The aim is the strain along [001] under uniaxial stress giving ZrHf3O8 (P-42m) a volume per atom of 11.00 Å³, within 0.02 Å³, found by PBEsol calculations in VASP 6.6.1. The runs are restricted to -2, -1, 0, +1 and +2 %.

At 0 % the result is 10.87 Å³. The value so far is too low. Since stretching a crystal usually gives it more volume, the next run uses +1 %, which gives 10.95 Å³. A straight line through the last two runs reaches the target at about +1.6 %, and the nearest available setting, +2 %, gives 11.04 Å³. Between the neighbouring settings +1 % and +2 %, the result passes 11.00 Å³, but neither setting comes within the tolerance. +2 % comes closest, with 11.04 Å³. A linear estimate puts the target at about +1.6 %.